Among 15 crystals of space group C2, we searched for one with a mean nearest-neighbour distance of 2.51 Å to within 0.04 Å. Each candidate was calculated in turn with SevenNet-l3i5 as implemented in SevenNet 0.13.0. The table below gives the known mean atomic mass for each candidate.

```
candidate    mean atomic mass (u)
Ta3Si5Ge                    83.99
Na2TaNbO6                   41.58
Mg3Si2GeP6                  32.30
SiGe4Sn                     72.89
Zr2HfTiS4O4                 50.09
YSc4InN6                    38.97
Zr3Hf3O2                   105.14
Si2SnCO8                    26.24
LaYNb2O8                    45.13
Li2TaNbO6                   38.37
Zn3Si2GeP6                  42.57
Al3As2PO12                  25.21
K2TaNbO6                    44.80
MgZn2O3                     33.84
GeCO4                       24.77
```

Among crystals of space group C2, a higher mean atomic mass mostly goes with a larger mean nearest-neighbour distance, according to earlier results. We use this to guide the search.

For the first candidate, LaYNb2O8, the mean nearest-neighbour distance came out as 1.99 Å.

Since the value was below the target, we chose a crystal with a higher mean atomic mass. The choice was Ta3Si5Ge, at 83.99 u, which gave 2.58 Å.

Drawing a straight line through the last two results gives a mean atomic mass of about 79.38 u for the target. We chose SiGe4Sn, at 72.89 u, and obtained 2.49 Å.

It is therefore the crystal that was looked for. The search required three runs.